To find a crystal among 11 films that contain tellurium whose electron affinity equals 4.802 eV within 0.050 eV, we calculated the electron affinity candidate by candidate using PBEsol in the unnamed plane-wave code.

The table below lists the band gap of each candidate, as known from earlier calculations.

| candidate | crystal structure | film | band gap (eV) |
|---|---|---|---|
| ZnInAsTe(11-20) | R3m | 6.4 Å | 0.7 |
| Zn2Cd3Te3S2(11-20) | R3m | 8.5 Å | 1.5 |
| Mg5Zn5Te6Se4(110) | – | 11 Å, Se at the surface | 1.7 |
| Mg2Zn4Te3S3(010) | Cm | 18.5 Å | 1.4 |
| MgTe(10-10) | NiAs type | 7.2 Å | 1.6 |
| ReMoTe2S2(110) | Imm2 | 10.1 Å | 0.1 |
| Cd4HgTe5(100) | I-4 | 5.1 Å | 1.6 |
| CdCu2SiTe4(100) | I-42m | 12.2 Å | 0.6 |
| ZnCd3HgTe5(010) | Cm | 4.5 Å | 1.9 |
| TeSe2(10-11) | – | 10 Å, Se at the surface | 0.2 |
| TeO2(100) | P4_12_12 | 7.3 Å | 2.9 |

Since earlier results for films that contain tellurium show that a smaller electron affinity is mostly found where the band gap is larger, the search was directed accordingly.

For the first candidate, Mg5Zn5Te6Se4(110), we obtain an electron affinity of 3.828 eV.

The value falls short of the target, and we therefore selected TeSe2(10-11), whose band gap of 0.2 eV is smaller. Its calculation gives 4.780 eV.

Its value matches the target of 4.802 eV within the tolerance, so this is the crystal that was sought.